Among 12 crystals of space group P4/nbm, we look for one with a mean nearest-neighbour distance of 2.7163 Å within 0.0400 Å. MACE-MPA-0 calculations in MACE 0.3.16 handle one candidate after the other. The table below lists the mean atomic mass of each candidate, which is already known.

```
candidate,mean atomic mass (u)
AuBi4,207
CsErS4,71
HfTiO4,48
NiPdB,59
HfGeO4,53
LaScAl2O6,33
LaSi6,44
LaTiAl2O6,34
SrHf2PbO6,75
PtBi4,206
ZrHfSe4,98
NiBi4,179
```

Earlier results for crystals of space group P4/nbm show that those with a higher mean atomic mass mostly have a larger mean nearest-neighbour distance. This guides the choice among the candidates. The search begins with CsErS4, which gives 2.4922 Å. The result falls short of the target. We pick ZrHfSe4, with a higher mean atomic mass of 98 u, and obtain 2.6332 Å. Since the value is too low, we move to a higher mean atomic mass and calculate PtBi4 (206 u), which yields 2.9595 Å. To bring the value down, the next candidate is NiBi4, with a lower mean atomic mass of 179 u. It gives 2.8767 Å. The search ends without a match. The results so far and the rule that guides the search indicate that the wanted crystal should have a mean atomic mass between 98 u and 179 u, but no untried candidate falls in that range. The closest result is that of ZrHfSe4, at 2.6332 Å.